Finding the biaxial strain in the (0001) plane that gives ScAlO3 (R3c) a target minimum direct gap

This section finds the biaxial strain in the (0001) plane that gives ScAlO3 (R3c) a minimum direct gap of 5.002 eV. The tolerance is 0.010 eV. PBE calculations in VASP 6.6.1 are used. Structures were taken from an earlier relaxation with LDA. The choice of setting is limited to -1.6, -0.8, 0, +0.8 and +1.6 %.

The first run, at 0 %, gives 4.962 eV.

The value is too low, and the direction is not yet known. A run at -0.8 % gives 5.002 eV.

This lies within the tolerance. The search stops here, after two runs.